### Share of Mg replaced by Cd needed for a chosen band gap in Mg3Zn5O8 (Pm)

The question is which share of Mg replaced by Cd gives Mg3Zn5O8 (Pm) a band gap of 2.408 eV, within 0.080 eV. It was answered by calculations with HSE06 in VASP. Structures were relaxed with r2SCAN first, and the properties were then calculated on those fixed structures with a different method. Bear in mind that we can only look at 0, 33.3, 66.7 and 100 %, since those are the settings for which runs can be done here.

The search begins at 66.7 %, which gives 2.046 eV. This falls short of the target, but a single run cannot tell which way to go. A second run at 100 % gives 1.422 eV. A straight-line estimate through the last two runs lands at about 47 %. Since 33.3 % is the nearest available setting, that was run next, giving 2.392 eV. The search is finished: the result lies within the tolerance, reached in three runs.

For reference, here are the runs from this entry in the order in which they were done.

```
share replaced (%)  band gap (eV)
66.7                        2.046
100                         1.422
33.3                        2.392
```